**Biaxial strain in the (001) plane as a route to a target band gap in Al2GaN3 (Immm)**

At which biaxial strain in the (001) plane does the band gap of Al2GaN3 (Immm) reach 2.60 eV, within 0.01 eV? Calculations with PBE in FLEUR MaX-R8.1 answer this. Only -2, -1, 0, +1 and +2 % are possible as settings for the runs.

At 0 %, the first value is 2.51 eV.

Too low so far. To learn the direction, a second run is made at -2 %, giving 2.60 eV.

This result is close enough to the target, so no further run is needed.